Matching a prescribed minimum optical phonon frequency within a set of crystals of space group Cm that contain carbon

Aim: a crystal among 11 crystals of space group Cm that contain carbon with a minimum optical phonon frequency of 96.4 cm⁻¹, within 6.0 cm⁻¹. Method: PET-OMat-S in UPET 0.3.1, one candidate at a time. Earlier calculations give the following bulk modulus for the candidates.

```
candidate	bulk modulus (GPa)
Si10GeC	90
SiSnC8	261
HfVSi8C10	193
WMo2C3	355
TiSiC2	176
Zr2SiC3	170
SiC11	352
GePb6C5	69
Ge13C3	73
Ta2WMo3C6	302
Ta2W3MoC6	336
```

Earlier results for crystals of space group Cm that contain carbon show that those with a higher bulk modulus mostly have a higher minimum optical phonon frequency. I use this to guide the choice of the next candidate.

For the first candidate, Ge13C3, the result is 47.8 cm⁻¹. With the result below the target, I go to a higher bulk modulus and calculate Zr2SiC3 (170 GPa). It gives 165.7 cm⁻¹. I estimate with a straight line through the last two results that the target lies at a bulk modulus of about 113 GPa. The nearest remaining candidate, Si10GeC (90 GPa), gives 93.1 cm⁻¹. With this crystal the target is met, and I end the search after three runs.